## The mean nearest-neighbour distance of Hf2Ti2AlN3 (P6_3/mmc) as a function of biaxial strain in the (0001) plane, with a search for a target value

Here I determine, with PET-MAD-S 1.6 calculations in UPET, the biaxial strain in the (0001) plane at which Hf2Ti2AlN3 (P6_3/mmc) has a mean nearest-neighbour distance of 2.2387 Å within 0.0020 Å. My calculations cover -2, -1, 0, +1 and +2 % and nothing else.

The first run, at 0 %, gives 2.2477 Å. Because stretching a crystal usually moves its atoms apart and the current value is too high, the next setting to try is −2 %. It gives 2.2319 Å. A linear estimate gives about −1.1 %. The nearest setting to that is −1 %, where the result is 2.2396 Å. It meets the target of 2.2387 Å within the tolerance, so I made no further runs.

The following table gives every run from the steps above, listed in the order I ran them.

```
strain (%),mean nearest-neighbour distance (Å)
0,2.2477
-2,2.2319
-1,2.2396
```